Searching films that contain tin for a wanted work function

Using PBE in the unnamed code, the work function was calculated for one candidate at a time, to find which of 15 films that contain tin reaches 4.154 eV, within 0.040 eV.

The mean nearest-neighbour distance of each candidate is known from earlier calculations and listed below.

```json
[
  {"candidate": "CuAuSn8(100)", "crystal structure": "C222", "film": "13.3 Å", "mean nearest-neighbour distance (Å)": 2.7435},
  {"candidate": "Si3Ge2Sn2C3(11-20)", "crystal structure": "R3m", "film": "5.4 Å", "mean nearest-neighbour distance (Å)": 1.9934},
  {"candidate": "NbSn2(010)", "crystal structure": "Fddd", "film": "7.4 Å", "mean nearest-neighbour distance (Å)": 2.8390},
  {"candidate": "WSiSn(0001)", "crystal structure": "–", "film": "9 Å, Sn at the surface", "mean nearest-neighbour distance (Å)": 2.5194},
  {"candidate": "CuAu5Sn6(10-10)", "crystal structure": "P-3m1", "film": "7.6 Å", "mean nearest-neighbour distance (Å)": 2.7562},
  {"candidate": "Si2GeSn(110)", "crystal structure": "P4/mmm", "film": "8.2 Å", "mean nearest-neighbour distance (Å)": 2.6165},
  {"candidate": "Si3GeSnC3(11-20)", "crystal structure": "P3m1", "film": "8.5 Å", "mean nearest-neighbour distance (Å)": 1.9587},
  {"candidate": "CoAgSn2(010)", "crystal structure": "Pmn2_1", "film": "13.8 Å", "mean nearest-neighbour distance (Å)": 2.6578},
  {"candidate": "VSn2(010)", "crystal structure": "Fddd", "film": "4.7 Å", "mean nearest-neighbour distance (Å)": 2.5883},
  {"candidate": "Sn4As3(10-11)", "crystal structure": "R-3m", "film": "3.6 Å", "mean nearest-neighbour distance (Å)": 2.6968},
  {"candidate": "AuPtSn4Pb4(010)", "crystal structure": "–", "film": "12 Å, Pb at the surface", "mean nearest-neighbour distance (Å)": 2.8461},
  {"candidate": "AuPdSn8(010)", "crystal structure": "–", "film": "12 Å, Sn at the surface", "mean nearest-neighbour distance (Å)": 2.8132},
  {"candidate": "InNi2Cu2Ag2Sn(110)", "crystal structure": "–", "film": "9 Å, In at the surface", "mean nearest-neighbour distance (Å)": 2.6471},
  {"candidate": "In4AuPdSn4(010)", "crystal structure": "–", "film": "12 Å, In at the surface", "mean nearest-neighbour distance (Å)": 2.8369},
  {"candidate": "Au9HgSn2(100)", "crystal structure": "C2", "film": "13.2 Å", "mean nearest-neighbour distance (Å)": 2.8326}
]
```

For films that contain tin, previous calculations suggest a simple rule: where the mean nearest-neighbour distance is larger, the work function is mostly smaller. The next candidate is picked accordingly.

The search begins with In4AuPdSn4(010), which gives 3.948 eV. That is too low, so a crystal with a smaller mean nearest-neighbour distance comes next: CoAgSn2(010), with a mean nearest-neighbour distance of 2.6578 Å. It gives 4.434 eV. Drawing a straight line through the two most recent results gives a mean nearest-neighbour distance of roughly 2.7610 Å. Among those left, CuAu5Sn6(10-10) (2.7562 Å) is nearest, and its result is 4.167 eV. That settles it. This crystal is the one looked for, after three runs in total.